The aim is to find the biaxial strain in the (001) plane at which Sc2GaInN4 (I4/mmm) has a density of 5.72 g/cm³, to within 0.02 g/cm³. The runs use PBE in VASP. Keep in mind that runs are restricted to -1.5, 0, +1.5 and +3 %.

The search begins at 0 %, with a result of 5.93 g/cm³.

The value so far is too high. Since stretching a crystal usually lowers its density, the next setting to try is +3 %. It gives 5.72 g/cm³.

That matches 5.72 g/cm³ within the tolerance, so no more runs are needed.